I search 12 crystals that contain molybdenum for a minimum direct gap of 4.761 eV ± 0.100 eV, calculating one candidate after another with HSE06@PBE in GPAW. Structures had been relaxed with PBEsol prior to these runs.

For guidance, here is the mean atomic mass of each candidate, known beforehand.

\begin{tabular}{lr}
\hline
candidate & mean atomic mass (u) \\
\hline
WMoO6 (P4cc) & 46.97 \\
Sr2MgMoO6 (I4/m) & 39.15 \\
Ba2CaMoO6 (I4/m) & 50.67 \\
HfMo2O8 (C2/c) & 45.31 \\
WMoO6 (Cmcm) & 46.97 \\
Sr2ZnMoO6 (I4/m) & 43.26 \\
WMoO6 (P4/n) & 46.97 \\
HfAg2MoO6 (R-3) & 58.62 \\
CaZrMoO6 (P312) & 35.92 \\
W3MoO12 (I4mm) & 52.47 \\
WMoO6 (I4/mmm) & 46.97 \\
Sr2CaMoO6 (I4/m) & 40.73 \\
\hline
\end{tabular}

For crystals that contain molybdenum, earlier results show mean atomic mass and minimum direct gap mostly moving in opposite directions: a higher mean atomic mass usually means a smaller minimum direct gap. I pick candidates accordingly.

My first run is for Sr2CaMoO6. The minimum direct gap is 4.260 eV.

Since the value falls short, I move to a lower mean atomic mass and choose Sr2MgMoO6 (39.15 u). The result is 4.095 eV.

Against the rule of thumb, Sr2MgMoO6 moved the value away from the target. The mean atomic mass does not decide everything. Since the value falls short, I move to a lower mean atomic mass and choose CaZrMoO6 (35.92 u). The result is 4.710 eV.

This crystal fits the requirement. Search complete.